Using rSCAN in GPAW, we go through 14 crystals of 5 elements one at a time, looking for a minimum direct gap of 1.73 eV within 0.20 eV. Before these calculations, the crystal structures were relaxed with a different method, r2SCAN. Here are the candidates with their known mean atomic mass:

```
candidate,structure,mean atomic mass (u)
RbSrCO3F,P-6m2,36.0
LaLuYScO6,R3,54.4
SrCaZrHfO6,F-43m,49.3
Zr2Hf4SiGeO16,P-4m2,52.2
KSrCO3F,P-6m2,29.4
NaHfTiBiO6,F-43m,55.4
CsRbPdBr5Cl,Imm2,84.4
NaLaHfTiO6,F-43m,48.4
KBaZrNbO6,F-43m,45.7
K2SnBiAsS6,P3,61.2
BaCaZrHfO6,F-43m,54.3
CaZrHfPbO6,F-43m,61.3
KBaHfNbO6,F-43m,54.4
ZnCuAgSnS4,I-4,60.5
```

Earlier results for crystals of 5 elements show that those with a higher mean atomic mass mostly have a smaller minimum direct gap. We use this to guide the choice.

Starting with NaLaHfTiO6, we get 2.89 eV. Above the target, so we choose ZnCuAgSnS4, whose mean atomic mass of 60.5 u is higher, and obtain 0.32 eV. By a linear estimate, the target should sit at a mean atomic mass near 53.9 u. So we try BaCaZrHfO6, whose mean atomic mass of 54.3 u is closest, and obtain 3.96 eV. Drawing a straight line through the two latest results, we expect the target near a mean atomic mass of 58.1 u. We take NaHfTiBiO6 (55.4 u) and get 1.78 eV. So this is the crystal we wanted, and the search ends here.